This search goes through 10 crystals that contain tin looking for a mean nearest-neighbour distance of 2.485 Å within 0.040 Å. The mean nearest-neighbour distance of each candidate comes from a separate PBEsol calculation in GPAW 26.7.0.

Each candidate's mean atomic mass is available from the outset and is listed below.

| candidate | structure | mean atomic mass (u) |
|---|---|---|
| Cd2Cu3AgSn2Se8 | C2 | 87.0 |
| BaSrHfSnO6 | P2/m | 61.8 |
| Fe2SnPbO6 | Fm-3m | 53.4 |
| Sc3Sn | Cu3Au type | 63.4 |
| SnPbO3 | P4mm | 74.8 |
| SnSe2 | Fd-3m | 92.2 |
| Hf4GeSn3 | P-43m | 142.8 |
| SrInSn | Pnma | 107.0 |
| ScTaSnAs | Pmmn | 104.9 |
| Ge2SnS2O4 | P1 | 43.6 |

Earlier results for crystals that contain tin show that those with a higher mean atomic mass mostly have a larger mean nearest-neighbour distance. This guides which candidate to try next.

First up is ScTaSnAs. The calculation gives a mean nearest-neighbour distance of 2.627 Å. The result is above the target. Next is SnSe2, whose mean atomic mass is lower at 92.2 u, and it comes out at 2.711 Å. The result for SnSe2 moved away from the target, against the rule of thumb, so mean atomic mass is clearly not the only thing that matters. We need to come down, so we try SnPbO3, whose mean atomic mass of 74.8 u is lower. The calculation gives 2.132 Å. Drawing a straight line through the two latest results, we expect the target near a mean atomic mass of 85.4 u. The closest remaining candidate is Cd2Cu3AgSn2Se8 (87.0 u), which gives 2.458 Å. This is the crystal we were looking for, and the search ends here.